Using Quantum ESPRESSO and PBEsol, we look for the share of Zn replaced by Hg at which the calculated band gap of MgZn3Te4 (I-42m) equals 0.954 eV, allowing a deviation of 0.070 eV. Only 0, 33.3, 66.7 and 100 % are available as settings for the runs, and any answer must be chosen from among them.

Our first run is at 66.7 %, and it comes out at 0.449 eV. This is too low, and from a single run we cannot tell which way to go, so we make a second run at 33.3 %. It gives 0.929 eV. Since the value now falls within the tolerance, no further runs are needed, and the search finishes after two runs.